## Which of the crystals of three elements has the wanted bulk modulus

The target is a bulk modulus of 40.1 GPa, within 10.0 GPa. There are 10 crystals of three elements to choose from. Each is calculated in turn with RPBE in GPAW 26.7.0. Earlier calculations report the volume per atom for all candidates. The values are collected in the following table.

| candidate | structure | volume per atom (Å³) |
|---|---|---|
| Al2InAs3 | P3m1 | 26.047 |
| Al2GaAs3 | P3m1 | 24.288 |
| TaNbC2 | P4/mmm | 11.360 |
| GaAlSb2 | P-4m2 | 30.909 |
| Ge4Te3S | Pm-3m | 26.230 |
| Al3As2P | P3m1 | 23.146 |
| GaAlAs2 | P-4m2 | 24.387 |
| NbVC2 | P4/mmm | 10.416 |
| Ge4TeS3 | Pm-3m | 22.733 |
| HfPtSi | half-Heusler | 19.296 |

Among crystals of three elements, a larger volume per atom mostly goes with a lower bulk modulus. This follows from earlier results and guides the search.

1. The search begins with NbVC2. Its bulk modulus is 284.8 GPa.
2. Too high. A crystal with a larger volume per atom is next. Ge4Te3S has 26.230 Å³ and gives 46.8 GPa.

This is the crystal we were looking for. No more candidates are needed.